At which biaxial strain in the (001) plane does the electronic permittivity of ZrGeO4 (I4_1/a) reach 4.684, within 0.008? This is answered here by calculations with r2SCAN in the unnamed plane-wave code. For reference, the available settings are 0, +1.5, +3 and +4.5 %, and no others.

At 0 %, the first calculation yields 4.529. Since the first run already used the outermost setting and fell short, only one side of the range is left to try. With +3 %, the value comes out at 4.634. A linear estimate based on the two most recent runs points to about +4.4 %. Running at the nearest setting, +4.5 %, gives 4.687. This falls within the tolerance, so the search is complete.